**Finding a crystal with a chosen mean nearest-neighbour distance among crystals of space group Imm2**

Among 13 crystals of space group Imm2, we search for one with a mean nearest-neighbour distance of 2.77 Å within 0.03 Å, calculating each candidate separately with r2SCAN in VASP 6.6.1. The candidates and their known mean atomic masses are listed in the table.

| candidate | mean atomic mass (u) |
|---|---|
| Zn2Cd3Te5 | 110.6 |
| TaNbC2 | 74.5 |
| Si2SnCO8 | 26.2 |
| HfNb3N4 | 64.2 |
| V2SeS | 53.2 |
| Ga3As2N | 62.2 |
| Ga3Sb2As | 87.9 |
| Ga4InSb3P2 | 82.1 |
| Al2GaBi3 | 125.1 |
| B3AsP2 | 28.2 |
| Ga5Sb3P2 | 77.6 |
| KLaAs | 84.3 |
| GaIn4Sb5 | 113.8 |

For crystals of space group Imm2, earlier results show that a higher mean atomic mass mostly goes with a larger mean nearest-neighbour distance, and the choice of candidates followed this trend.

1. The first candidate is Si2SnCO8, and its mean nearest-neighbour distance comes out as 1.57 Å.
2. The value lies below the target. The next candidate, Zn2Cd3Te5, has a higher mean atomic mass of 110.6 u and gives 2.72 Å.
3. The last two results give a linear estimate of about 114.3 u for the mean atomic mass. Among the candidates left, GaIn4Sb5 is closest with 113.8 u, and its result is 2.77 Å.

The search stopped here, since this crystal gives the required value within the tolerance.